This search looks for the biaxial strain in the (0001) plane at which NbN (WC type) has a maximum zone-centre phonon frequency without LO shift of 565.39 cm⁻¹, within 2.00 cm⁻¹. Each run uses SevenNet-0 in SevenNet. Runs are available only at 0, +0.75, +1.5 and +2.25 %.

The first run, at 0 %, gives 575.65 cm⁻¹. The starting setting was the most extreme one available. Its value exceeded the target. Settings on the far side do not exist, so the search moved the other way. With +0.75 %, the value is 569.53 cm⁻¹. The last two runs, joined by a straight line, point to about +1.26 %. The next run is at +1.5 %, the nearest setting. It gives 561.40 cm⁻¹. The settings +0.75 % and +1.5 % are neighbours. The target of 565.39 cm⁻¹ lies between their results. Neither result is within the tolerance. The closer one is +1.5 %, with 561.40 cm⁻¹. A straight line between the two results reaches the target at about +1.13 %.

Each run described above appears in the table below. The order is the order of computation.

| strain (%) | max. phonon at Γ, no LO shift (cm⁻¹) |
|---|---|
| 0 | 575.65 |
| 0.75 | 569.53 |
| 1.5 | 561.40 |